Among 14 bismuth-doped crystals, which one has a substitution energy of 2.57 eV, within 0.30 eV? I find out with PBEsol calculations in VASP, one crystal at a time. Earlier calculations give the change in volume per atom for each candidate, as listed here.

```
candidate   crystal structure                      defect  change in volume (%)
ZrN                 NiAs type  Bi-doped, cell of 36 atoms                 1.967
Zr2Hf2CN3                P3m1  Bi-doped, cell of 32 atoms                 2.242
BaPtSb                  P-6m2  Bi-doped, cell of 24 atoms                 0.637
ZrHfN2                  P-3m1  Bi-doped, cell of 32 atoms                 2.515
Mn2CoNiSb2                R3m  Bi-doped, cell of 24 atoms                 1.086
PdPtS2                   Pmm2  Bi-doped, cell of 32 atoms                 3.248
Pb4Se3S                  R-3m  Bi-doped, cell of 32 atoms                 0.632
ZnCdSe2                  P3m1  Bi-doped, cell of 32 atoms                 1.622
Zr2Hf2C3N                R-3m  Bi-doped, cell of 32 atoms                 2.398
Si5Sn                    P3m1  Bi-doped, cell of 24 atoms                 0.397
Zr3HfN4                  Cmmm  Bi-doped, cell of 32 atoms                 2.492
MnCuSb                  I-4m2  Bi-doped, cell of 24 atoms                 1.123
ZnHgTeSe                  R3m  Bi-doped, cell of 28 atoms                −0.279
NiSb2O4              P4_2/mbc  Bi-doped, cell of 28 atoms                 0.186
```

Earlier results for bismuth-doped crystals show that those with a larger change in volume per atom mostly have a higher substitution energy. I use this to choose the next candidate.

For Bi-doped Mn2CoNiSb2, the first candidate, I get a substitution energy of 0.98 eV.

The result is below the target. I therefore choose Bi-doped ZnCdSe2, with a larger change in volume per atom of 1.622 %, and get 2.55 eV.

This is the crystal I was looking for, so the search ends after two runs.